### Effect of biaxial strain in the (0001) plane on the minimum direct gap of GaS (P6_3/mmc)

The aim is the biaxial strain in the (0001) plane giving GaS (P6_3/mmc) a minimum direct gap of 2.17 eV, within 0.04 eV, found by HSE06@PBE calculations in GPAW 26.7.0. Before these calculations, the structures were relaxed with PBE+D3(BJ). The computed data cover only the settings -1, 0, +1 and +2 %.

At 0 % the result is 2.45 eV. This is too high, and the direction is not yet known, so a second run is made at -1 %, giving 2.71 eV. A straight line through the last two runs reaches the target at about +1.1 %, and the nearest available setting, +1 %, gives 2.19 eV. The result matches the target of 2.17 eV within the tolerance, so the search ends after three runs.

The following table lists all runs in chronological order.

| strain (%) | minimum direct gap (eV) |
|---|---|
| 0 | 2.45 |
| -1 | 2.71 |
| 1 | 2.19 |